## Finding a crystal with a required minimum direct gap among crystals that contain gallium

In this example we ask which of 9 crystals that contain gallium has a minimum direct gap of 5.471 eV, within 0.200 eV. The minimum direct gap is calculated for one candidate at a time, using GLLB-SC in GPAW. These calculations start from crystal structures that had been relaxed with PBEsol. To guide the search we use the mean atomic mass, which is known for each candidate and shown in the following table.

| candidate | structure | mean atomic mass (u) |
|---|---|---|
| AlGa3P4 | Amm2 | 45.0 |
| Ga3InO6 | Cm | 42.0 |
| YAl2Ga2InP6 | Cm | 48.6 |
| Ga5InAs6 | Cm | 76.1 |
| Ga2CdS4 | I-4 | 54.3 |
| GaInN2 | P-4m2 | 53.1 |
| Al2GaInO6 | R3 | 33.5 |
| AlGaO3 | R3c | 28.9 |
| Ga3AsP2 | P-4m2 | 57.7 |

It helps to know a trend seen in earlier results for crystals that contain gallium: a higher mean atomic mass usually comes with a smaller minimum direct gap. We rely on this trend when picking candidates. To begin with, we calculate Ga5InAs6 and find a minimum direct gap of 0.597 eV. The result falls short of the target. Following the rule of thumb, we move to a lower mean atomic mass and calculate Ga3InO6, whose mean atomic mass is 42.0 u. The result is 3.875 eV. We are below the target, so we look for a lower mean atomic mass. The choice falls on AlGaO3, with 28.9 u, which gives 6.530 eV. A straight line through the last two results places the target at a mean atomic mass of about 34.1 u. Of the remaining candidates, Al2GaInO6 comes nearest, with 33.5 u, and it gives 5.483 eV. This crystal meets the target within the tolerance, which concludes the search.